The aim is to find which of 9 crystals that contain indium has a band gap of 3.81 eV, to within 0.06 eV. The band gap is calculated for one candidate at a time with LAK in VASP 6.6.1. The crystal structures were relaxed beforehand with PBEsol, a different method from the one used for the values here. The mean atomic mass is already known for every candidate and is listed below.

| candidate | structure | mean atomic mass (u) |
|---|---|---|
| In7Sb5As2 | R3m | 111.6 |
| GaInN2 | P3m1 | 53.1 |
| ScInO3 | R32 | 41.6 |
| Hf2In3Au3 | Amm2 | 161.5 |
| InBAsP | Pmm2 | 57.9 |
| GaInP2 | R3m | 61.6 |
| AlInAs2 | P-4m2 | 72.9 |
| Ga2In3Sb4As | Imm2 | 104.6 |
| GaIn2AsP2 | I-4m2 | 72.7 |

The choice is guided by earlier results for crystals that contain indium, in which a higher mean atomic mass usually accompanies a smaller band gap. First to be calculated is GaInP2, with a band gap of 1.60 eV. Since the result is below the target, ScInO3 is chosen next for its lower mean atomic mass of 41.6 u. Its result is 3.79 eV. With this the search is complete after two runs: this is the crystal required.